We wanted to find the pressure at which MnCd2O4 (I4/mmm) had a lattice parameter b of 5.056 Å, give or take 0.003 Å. For that we ran LDA in CP2K. Only the settings 0, 2.5, 5 and 7.5 GPa are admissible for the calculations.

At 2.5 GPa, the starting point, the calculation gave 5.075 Å.
At this point the value was too high. We knew that pressure usually shortens the lattice parameters, so we moved to 5 GPa, which gave 5.055 Å.
This result was close enough to the target of 5.056 Å, and the search ended after two runs.